The question is which strain along [111] under uniaxial stress brings the transverse strain of Cs2SnI6 (Fm-3m) to 0.55 %, within 0.05 %. Calculations with PBE in VASP answer it. The set of possible settings is limited to -2, -1, +1 and +2 %.

Run one is at +2 %. It gives −0.41 %. The value so far is too low. It is known that a crystal that is stretched in one direction usually shrinks across it. This points to −1 %. The run there gave 0.25 %. The linear estimate from the last two runs is about −2.4 %. The closest setting on offer is −2 %. The result is 0.52 %. This is within the tolerance. The search ends.